Our question is this: which biaxial strain in the (110) plane brings the Fermi velocity of AlRu (CsCl type) to 5.66 ×10⁵ m/s, to within 0.01 ×10⁵ m/s? To find out, we run calculations with PBEsol+SOC in FLEUR. A different method, r2SCAN, was used earlier to relax the crystal structures. The available settings are -1.6, -0.8, 0, +0.8 and +1.6 %, and runs can only be done at these values.

We start at 0 % and get 5.59 ×10⁵ m/s. We are below the target, and one run is not enough to know the direction. So the next run is at +0.8 %, and it gives 5.52 ×10⁵ m/s.

If we draw a straight line through the last two results, it hits the target at about -0.80 %. We run the nearest available setting, -0.8 %, and get 5.66 ×10⁵ m/s. That is close enough to the target of 5.66 ×10⁵ m/s, so the search stops here after three runs.